Which of 12 crystals that contain germanium has a formation energy of -1.9937 eV/atom (tolerance 0.1000 eV/atom)? Candidates are evaluated sequentially with PBEsol in VASP 6.6.1.

From earlier calculations, the candidates have the following volumes per atom:

```json
[
  {"candidate": "Ni4GeSn", "structure": "P-6m2", "volume per atom (Å³)": 12.493},
  {"candidate": "GeC2O6", "structure": "C222", "volume per atom (Å³)": 10.489},
  {"candidate": "SiGe2SnO8", "structure": "P2/m", "volume per atom (Å³)": 9.688},
  {"candidate": "Zr2HfGeO8", "structure": "I-42m", "volume per atom (Å³)": 10.777},
  {"candidate": "HfGeO4", "structure": "I4_1md", "volume per atom (Å³)": 10.952},
  {"candidate": "SiGe2", "structure": "I4_1/amd", "volume per atom (Å³)": 21.722},
  {"candidate": "Si7Ge", "structure": "R3", "volume per atom (Å³)": 18.295},
  {"candidate": "TaNb2Co3SiGe2", "structure": "Amm2", "volume per atom (Å³)": 13.526},
  {"candidate": "V5Ge3", "structure": "I4/mcm", "volume per atom (Å³)": 13.398},
  {"candidate": "SiGeSn2S8", "structure": "Imm2", "volume per atom (Å³)": 20.925},
  {"candidate": "Pd3PtSi2Ge2", "structure": "Pm", "volume per atom (Å³)": 15.288},
  {"candidate": "CaGe2", "structure": "Cmmm", "volume per atom (Å³)": 22.769}
]
```

Previous results for crystals that contain germanium establish a tendency for the formation energy to be higher where the volume per atom is larger. The search makes use of this.

For Si7Ge, the first candidate, the calculated formation energy is 0.1245 eV/atom.

The next candidate, SiGe2SnO8, has a smaller volume per atom of 9.688 Å³, chosen because the last result was too high. Its result is -1.9710 eV/atom.

With this result, the crystal matching the target of -1.9937 eV/atom is found.